Using LAMMPS at the rigid-ion Morse level, we searched for the shear strain between [100] and [010] giving ZrO2 (P2_1/c) a mean nearest-neighbour distance of 2.083 Å, within 0.001 Å. Calculations can only be run at the following settings: 0, +2.25, +4.5 and +6.75 %.

The run at +4.5 % comes out at 2.093 Å. That is too high, and one run does not show which way to go, so we tried +6.75 % next, which gives 2.084 Å. This is close enough to 2.083 Å, and the search ends after two runs.